## Finding the biaxial strain in the (0001) plane at which TiTe2 (CdI2 type) reaches a target density

Calculations with LDA in SIESTA are used to find the biaxial strain in the (0001) plane at which the density of TiTe2 (CdI2 type) equals 6.534 g/cm³ to within 0.020 g/cm³. Within this work, runs are possible at 0, +1, +2 and +3 % and at no other settings.

At +1 %, the first run yields 6.658 g/cm³. It is known that stretching a crystal usually lowers its density. With the present value too high, the next run therefore uses +2 %, which yields 6.576 g/cm³.

Still short of the target after a step in the right direction, the search goes on to +3 %. The result is 6.494 g/cm³. Between the neighbouring settings +2 % and +3 %, the results bracket the target of 6.534 g/cm³ without either falling inside the tolerance. The search therefore finds no suitable setting. Closest is +3 %, which gives 6.494 g/cm³, and a straight line between the two results meets the target at about +2.5 %.